Here is how I found the share of Se replaced by S at which SbSeI (Pnma) has a volume per atom of 29.46 Å³, to within 0.10 Å³. All runs were done with SevenNet-0+D3(BJ) in SevenNet. I should add that I can only run the calculations at 0, 25, 50, 75 and 100 % and at nothing in between.

My starting point was 100 %, and the result there was 28.94 Å³. Since the starting run sat at the extreme end of the range and its result was already too low, the search could only move the other way. I tried 75 % next and got 29.53 Å³. Since this lies within the tolerance, the search was complete after two runs.